Calculations with PET-MAD-S 1.6+D3(BJ), performed in UPET 0.3.1, are used to determine the share of In replaced by Pb at which In5SbAs4 (Cm) attains a lattice parameter b of 4.381 Å, to within 0.004 Å. The set of settings at which calculations were possible is limited to 0, 6.67, 10 and 20 %.

The search begins at 0 %, where the value obtained is 4.350 Å. A value that is too low at an extreme setting leaves only one direction open. Accordingly, 6.67 % was examined next, and it gave 4.372 Å. A straight line through the preceding two runs meets the target at approximately 9.4 %. Since 10 % is the nearest setting available, the calculation is made there, giving 4.383 Å. The calculation at 10 %, giving 4.383 Å, meets the target, and no further runs are required.